The task is to find, among 15 crystals of space group P-43m that contain phosphorus, one whose transverse speed of sound is 4.0 km/s to within 0.1 km/s. Each candidate is calculated in turn with MACE-MPA-0 in MACE 0.3.16.

Earlier calculations give the volume per atom of each candidate, listed in the table below.

| candidate | volume per atom (Å³) |
|---|---|
| B4As3P | 13.29 |
| Ga4Sb3P | 27.27 |
| GaB3P4 | 13.46 |
| Mg3Sb2P4 | 25.53 |
| Al4Sb3P | 27.18 |
| B4AsP3 | 12.15 |
| SrLiIn3P4 | 26.76 |
| Y2Mg3P4 | 26.41 |
| Zn3Sb2P4 | 23.94 |
| Li4Zn4AsP3 | 16.34 |
| In4AsP3 | 27.37 |
| Ga3InP4 | 22.38 |
| In4SbP3 | 28.85 |
| NaSrIn3P4 | 28.35 |
| Al4As3P | 22.65 |

Among crystals of space group P-43m that contain phosphorus, a larger volume per atom mostly goes with a lower transverse speed of sound, according to earlier results. This helps us choose the next candidate. The first candidate is In4SbP3, and its transverse speed of sound comes out as 2.2 km/s. Too low. We therefore choose Li4Zn4AsP3, whose volume per atom is smaller (16.34 Å³), and find 3.3 km/s. We are below the target, so we move to B4AsP3, with a smaller volume per atom of 12.15 Å³. Its result is 5.3 km/s. Drawing a straight line through the last two points, we expect the target near a volume per atom of 14.87 Å³. The closest remaining candidate is GaB3P4, at 13.46 Å³, which yields 4.2 km/s. The last step is to compare the remaining candidates with the range the search now calls for. By the search rule and the results so far, a volume per atom between 13.46 Å³ and 16.34 Å³ is needed to reach 4.0 km/s. None of the untried candidates has one. With four runs made in total, the search ends, and the closest result belongs to GaB3P4, with 4.2 km/s.